Here is a search problem. Which of these 11 crystals that contain carbon has a density of 9.938 g/cm³ to within 0.400 g/cm³? We answer it with VASP at the PBE level, one candidate after another.

For every candidate the mean atomic mass is already known. Here it is:

| candidate | mean atomic mass (u) |
|---|---|
| TiTa2VC4 (P4/mmm) | 63.6 |
| Ta3NbC4 (C2/m) | 85.5 |
| BaMgC2O6 (R-3c) | 28.2 |
| Si2SnCO8 (P3) | 26.2 |
| Pb3C (P-4m2) | 158.4 |
| Ge2CSO (Cc) | 41.1 |
| ZrTaC2 (R-3m) | 74.0 |
| HfTa3C4 (Pm-3m) | 96.2 |
| LuZnTlC2 (P-4m2) | 93.8 |
| SiC (zinc blende) | 20.0 |
| MgV2C2 (P4mm) | 30.0 |

For crystals that contain carbon, earlier results show the mean atomic mass and the density mostly rising together, so a higher mean atomic mass suggests a higher density. That guides our choice.

First up is Si2SnCO8, with a result of 2.849 g/cm³.

This is too low, so a crystal with a higher mean atomic mass is chosen next: HfTa3C4, with a mean atomic mass of 96.2 u. It gives 13.886 g/cm³.

From the last two results, a straight line points to a mean atomic mass of about 71.2 u. Among those left, ZrTaC2 is closest with 74.0 u. The calculation gives 10.205 g/cm³.

This crystal fits the target, and the search is done.